The question addressed is at which share of I replaced by Se the gap between filled and empty levels of BaI2 (P-62m) reaches 1.69 eV, within 0.05 eV. This is answered by HSE06+D3(BJ) calculations in VASP 6.6.1. All calculations were performed on structures previously relaxed with PBE. The runs are limited to 0, 5.56, 8.33 and 16.67 %, and no other settings can be calculated.

A first run was made at 16.67 %, giving 1.47 eV.

As the value from the first run, made at the edge of the available settings, was too low, only settings on one side are left to be considered. The run with 5.56 % gives 1.83 eV.

A straight line through the last two runs reaches the target at about 9.9 %. The nearest available setting, 8.33 %, was run next and gave 1.70 eV.

The tolerance is met, so the search is ended here.